Aim: find among 12 crystals of space group P6_3/mmc one whose mean nearest-neighbour distance is 2.463 Å, within 0.030 Å. Candidates are run one by one with PET-OMat-S in UPET 0.3.1.

Below, for each candidate, is its mean atomic mass, which is known beforehand.

```
candidate	mean atomic mass (u)
MgHCl	20.3
MgAg2	80.0
NbC	52.5
MnInO3	43.6
Al3Ir	68.3
Zr2AlC	55.4
V2PC	36.2
SnP	74.8
Zn4GaInO7	42.9
LiZn3	50.8
BaAgBi	151.4
Ni	58.7
```

For crystals of space group P6_3/mmc, earlier data show a larger mean nearest-neighbour distance mostly accompanying a higher mean atomic mass. That trend informs which candidate comes next.

The calculation for V2PC, the first candidate, gives 2.160 Å.

That is too low, so a crystal with a higher mean atomic mass is next: Ni, whose mean atomic mass is 58.7 u. It gives 2.478 Å.

That is the one. Two runs in all.